At which strain along [110] under uniaxial stress does the volume per atom of Si4Ge5Sn (I-4m2) reach 22.48 Å³, within 0.01 Å³? PBEsol calculations in VASP 6.6.1 answer this. Only the settings -1, -0.5, 0, +0.5 and +1 % can be computed.

Run one, at 0 %: 22.54 Å³.

The current value is too high, and stretching a crystal usually gives it more volume. This points to -0.5 % as the next setting. It gives 22.49 Å³.

This matches the target within the tolerance. The search ends here, after two runs.